Finding the pressure at which Sc3Al2InN6 (P3m1) reaches a set lattice parameter a

Using PBEsol in VASP, runs at several settings of pressure are made until the lattice parameter a of Sc3Al2InN6 (P3m1) lies within 0.0020 Å of 3.0769 Å. The setting must be one of 0, 2, 4, 6 and 8 GPa, as no other runs are possible.

The first run, at 2 GPa, gives 3.0850 Å. Here the value is too high. It is known that pressure usually shortens the lattice parameters, so 4 GPa is chosen next. The run gives 3.0760 Å.

That result is close enough to the target of 3.0769 Å, and the search stops after two runs. An interpolation between the runs puts exactly 3.0769 Å at about 3.80 GPa.